The task is to find, among 10 crystals of space group F-43m, one whose volume per atom is 8.48 Å³ to within 0.50 Å³. Each candidate is calculated in turn with LDA in VASP.

The table below lists the candidates with their mean atomic mass, which is already known.

```
candidate  mean atomic mass (u)
Be5Au                      40.3
ZrAs5                      77.6
BaSrMgWO6                  52.9
CsMoO4                     48.8
YInCu4                     76.3
ZrCu5                      68.2
ScInCu4                    69.0
Nb4GaSe8                   82.5
Be5Pd                      25.2
CsLiMoO4                   42.8
```

We can be guided by a trend seen before in crystals of space group F-43m: those with a higher mean atomic mass mostly have a larger volume per atom.

A calculation for Nb4GaSe8 comes first and yields 20.92 Å³. This is too high, so we turn to a crystal with a lower mean atomic mass: Be5Pd, with 25.2 u. It gives 8.52 Å³. Since this crystal meets the target, the search is finished after two runs.